### The strain along [001] under uniaxial stress that gives Nb2O5 (Pmmn) a chosen transverse strain

The task is to find the strain along [001] under uniaxial stress that brings the transverse strain of Nb2O5 (Pmmn) to 0.340 %, within 0.030 %. Each run uses PBEsol in the unnamed code. Only the settings -2, -1, +1 and +2 % are available for this search.

The initial setting is -1 %, and the result is 0.161 %.

So far the result is too low, and a crystal that is stretched in one direction usually shrinks across it. The next run therefore uses -2 % and yields 0.335 %. This lies within the tolerance, so the search stops here.